## Search over biaxial strain in the (10-10) plane for a wanted density of In2AsP (R3m)

Which biaxial strain in the (10-10) plane gives In2AsP (R3m) a density of 5.258 g/cm³ within 0.010 g/cm³? Runs with r2SCAN in GPAW answer this. Only the settings -1.5, 0, +1.5 and +3 % are available for runs.

Starting at 0 %, the result is 5.164 g/cm³. The result is too low, and stretching a crystal usually lowers its density. The search therefore continues with -1.5 %, giving 5.262 g/cm³. That matches 5.258 g/cm³ within tolerance, and the search stops here, after two runs.